Finding the biaxial strain in the (0001) plane that gives BN (P6_3/mmc) a chosen minimum direct gap

The question is this. At which biaxial strain in the (0001) plane does the minimum direct gap of BN (P6_3/mmc) reach 3.216 eV, within 0.020 eV? We answer it with calculations using LDA (VWN) in FLEUR. The crystal structures were relaxed beforehand with rev-vdW-DF2, a different method from the one used for these values. The available settings are limited to -2.4, -1.2, 0, +1.2 and +2.4 %. Other settings cannot be computed.

A first calculation at 0 % gives 3.395 eV. The result is too high, but one point alone does not show the direction. A second run at -2.4 % gives 3.577 eV. Following the straight line through the last two runs leads to about +2.4 %. So the next run is at +2.4 %, which yields 3.214 eV. We are now within the tolerance, and the search is complete.

The runs described so far are gathered below. Each row is one run, listed in the order in which it was made.

```
strain (%)	minimum direct gap (eV)
0	3.395
-2.4	3.577
2.4	3.214
```